We wanted to find the biaxial strain in the (001) plane at which TaAs (I4_1md) had a volume per atom of 17.25 Å³, give or take 0.02 Å³. For that we ran PBE in CP2K. Only the settings -2.25, -1.5, -0.75 and 0 % are admissible for the calculations.

Our first try was at -0.75 %, which came out at 17.50 Å³.
Since stretching a crystal usually gives it more volume, and our value was too high, we went to -1.5 % next. It came out at 17.38 Å³.
From the last two runs, a linear estimate gave about -2.31 %. We could not run exactly there, so we took -2.25 % and got 17.25 Å³.
So -2.25 % did it, with 17.25 Å³.